The question to be answered is which of 14 crystals that contain silicon has a band gap of 2.985 eV, within 0.200 eV. The band gap is calculated for one candidate at a time with HSE06 in VASP. All structures used here had been relaxed beforehand, with PBE.

The search is guided by the mean atomic mass, which is known for each candidate and given in the table below.

```
candidate,mean atomic mass (u)
SnGeSiC (P3m1),57.86
ZnHgSiTe4 (I-4),114.92
ZrSi2O6 (C2),27.04
Mg2SiO4 (I4/mmm),20.10
Si3Ge3N8 (R3),29.59
Mg2ZnSiO5 (Cmme),24.67
Hf2SiGe3N8 (Pm),51.07
SiGe4Sn (P3m1),72.89
Sc3AlSi (Pm-3m),37.99
Mg3SiSn2N6 (P31m),35.21
Ru4Si3Ge (R3),70.15
Si3P4 (P6_3),29.74
SnSiO4 (Cc),35.13
Si3SnS8 (C2),38.29
```

The selection is guided by earlier results for crystals that contain silicon, in which a higher mean atomic mass mostly accompanies a smaller band gap.

A first calculation is made for SiGe4Sn, giving 0.000 eV.

This is too low, so a crystal with a lower mean atomic mass is taken next: Si3SnS8, whose mean atomic mass is 38.29 u. It gives 3.346 eV.

A value above the target calls for a crystal with a higher mean atomic mass. The choice falls on Hf2SiGe3N8 (51.07 u), which yields 3.080 eV.

The search is concluded here, as this crystal gives the required value.